This experiment determines, with Tersoff in LAMMPS, the biaxial strain in the (001) plane at which Si5Ge7 (Cm) has a mean nearest-neighbour distance within 0.002 Å of 2.351 Å. Only the settings -3.6, -2.4, -1.2 and 0 % are available for the calculations.

At -3.6 % the first result is 2.346 Å. The current result is too low. It is known that stretching a crystal usually moves its atoms apart, so the search moves to -1.2 %, where the value is 2.371 Å. Since the target falls between the values at -3.6 % and -1.2 %, -2.4 % is chosen next and yields 2.358 Å. Settings -3.6 % and -2.4 % are neighbours, and the target of 2.351 Å lies between their results. Neither result is acceptable. The closest is that for -3.6 %, namely 2.346 Å, and linear interpolation between the two suggests the target would be met at about -3.1 %.